Among 16 crystals of three elements, we want one whose mean nearest-neighbour distance is 1.8999 Å, within 0.0400 Å. The mean nearest-neighbour distance comes from PBEsol calculations in the unnamed plane-wave code, one crystal at a time. We already know the mean atomic mass of all candidates. The table gives it.

\begin{tabular}{lrr}
\hline
candidate & structure & mean atomic mass (u) \\
\hline
Na4Ag5P3 & P-1 & 60.4 \\
Ge2SeS3 & P1 & 53.4 \\
HfCoSi2 & Pmmm & 73.4 \\
Fe3TeO6 & R3 & 39.1 \\
WTeO6 & Fm-3m & 50.9 \\
Nb2SbC & P6\_3/mmc & 79.9 \\
Al2SnO5 & Cmcm & 31.6 \\
CaCuAs & P6\_3/mmc & 59.5 \\
Si5GeN8 & I-4 & 23.2 \\
HfSi3O8 & P3m1 & 32.6 \\
PdPtBr4 & Pc & 103.5 \\
Tl3SbS3 & R3m & 118.7 \\
GaIn3N4 & P-43m & 58.8 \\
HfCo4Ge6 & I-42m & 77.3 \\
NiAuSn8 & C222 & 120.5 \\
IrW3O8 & Immm & 72.6 \\
\hline
\end{tabular}

We use a trend from earlier results. In crystals of three elements, a higher mean atomic mass usually comes with a larger mean nearest-neighbour distance. The first candidate is HfCoSi2. The calculation gives 2.6631 Å. Too high. We move to a lower mean atomic mass and choose Si5GeN8, whose mean atomic mass is 23.2 u. The result is 1.7494 Å. We draw a straight line through the last two results. It points to a mean atomic mass of about 31.5 u. The closest remaining crystal is Al2SnO5 (31.6 u). Its result is 1.8855 Å. This value is close enough to 1.8999 Å. We have found our crystal.